This section finds, by PBEsol calculations in Quantum ESPRESSO 7.5, the biaxial strain in the (001) plane at which the density of AlGa5P6 (C222) comes within 0.01 g/cm³ of 3.77 g/cm³. Calculations are available only at -2.4, -1.2, 0, +1.2 and +2.4 %.

An initial calculation at 0 % gives 3.86 g/cm³. It is known that stretching a crystal usually lowers its density. As the value so far is too high, the search continued with +1.2 %. The result was 3.81 g/cm³. The straight line through the previous two results meets the target at roughly +2.2 %, so the next run is at +2.4 %, the closest setting available. It gives 3.76 g/cm³. This is within the tolerance of the target, and the search ends.

Below, each run described above appears in the order it was made.

```
strain (%)	density (g/cm³)
0	3.86
1.2	3.81
2.4	3.76
```